This section searches 12 films with (0001) faces for a surface energy of 0.52 J/m² within 0.07 J/m². Each candidate is calculated in turn with PBE in GPAW. Previous calculations already determine the mean nearest-neighbour distance for every candidate, which the table summarises.

| candidate | crystal structure | film | mean nearest-neighbour distance (Å) |
|---|---|---|---|
| CuAu2(0001) | P-3m1 | 6.7 Å | 2.69 |
| Cs(0001) | hcp | 8.8 Å | 5.46 |
| Al2Cu(0001) | CdI2 type | 12.4 Å | 2.62 |
| Te(0001) | P3_221 | 21.9 Å | 2.86 |
| Li(0001) | hcp | 10.2 Å | 2.97 |
| Cu3Sn(0001) | P6_3/mmc | 8.6 Å | 2.65 |
| Pb(0001) | hcp | 8.9 Å | 3.51 |
| Ir(0001) | hcp | 6.7 Å | 2.70 |
| Ti3Se4(0001) | P6_3/m | 5.3 Å | 2.50 |
| FeCo2(0001) | CdI2 type | 6.2 Å | 2.49 |
| MoSi2(0001) | P6_222 | 4.4 Å | 2.52 |
| Fe3Ni2(0001) | R-3m | 8.2 Å | 2.36 |

Earlier results establish a rule that holds for films with (0001) faces: as the mean nearest-neighbour distance rises, the surface energy mostly falls. This rule steers the search.

We calculate Cs(0001) first and obtain 0.06 J/m². The result is too low. A smaller mean nearest-neighbour distance points to Pb(0001), with 3.51 Å, and the calculation gives 0.37 J/m². From a linear estimate through the last two results, the target lies at a mean nearest-neighbour distance of about 2.57 Å. The closest remaining crystal, MoSi2(0001) (2.52 Å), gives 2.04 J/m². To bring the result down, we take a crystal with a larger mean nearest-neighbour distance, namely Li(0001) at 2.97 Å. Its result is 0.52 J/m². This crystal is the one the search looks for, so it ends here.